**Screening of films that contain lithium for a chosen band gap**

The aim is to identify, among 14 films that contain lithium, one with a band gap of 1.471 eV (within 0.200 eV), calculating candidates one after another with r2SCAN+D3(BJ) in the unnamed plane-wave code.

Each candidate's mean nearest-neighbour distance has been obtained in earlier calculations. The values are summarised in the following table.

```
candidate           crystal structure                     film  mean nearest-neighbour distance (Å)
LiAl(110)                       Fd-3m                    6.7 Å                                 2.69
LiNbO3(10-11)                     R-3                   13.0 Å                                 1.89
Li2Mg(100)                       Cmcm                   12.2 Å                                 2.85
LiZrTa(10-10)                P6_3/mmc                   16.5 Å                                 2.64
Li2VO2F(100)                     C2/m                    8.8 Å                                 1.91
LiCuS(11-20)                 P6_3/mmc                    7.8 Å                                 2.27
LiSc2Cu3Si3(10-10)                  –  11 Å, Li at the surface                                 2.51
Li2SnF6(10-10)                  P-31m                   17.5 Å                                 1.96
Li5NCl2(11-20)                   R-3m                    3.6 Å                                 2.04
LiSbO3(11-20)                     R-3                    7.8 Å                                 1.95
LiTaO3(11-20)                     R3c                    7.7 Å                                 1.90
LiAg(110)                   CsCl type                    8.9 Å                                 2.69
Li9Bi2Sb(001)                    Immm                   14.0 Å                                 2.75
LiZnP(110)               half-Heusler                   10.2 Å                                 2.41
```

Among films that contain lithium, a larger mean nearest-neighbour distance has mostly gone with a smaller band gap in earlier results, and the choice of candidates follows this trend.

To begin, LiSbO3(11-20) is taken, giving a band gap of 2.692 eV. Too high. A crystal with a larger mean nearest-neighbour distance is chosen, LiCuS(11-20) (2.27 Å), and gives 2.546 eV. The value lies above the target. The search therefore moves to LiSc2Cu3Si3(10-10), whose mean nearest-neighbour distance of 2.51 Å is larger, and obtains 0.000 eV. A linear estimate from the last two results places the target near a mean nearest-neighbour distance of 2.37 Å, so LiZnP(110), at 2.41 Å the closest among those left, is calculated next. It yields 1.388 eV. The search thus ends with this crystal, which meets the target within the tolerance.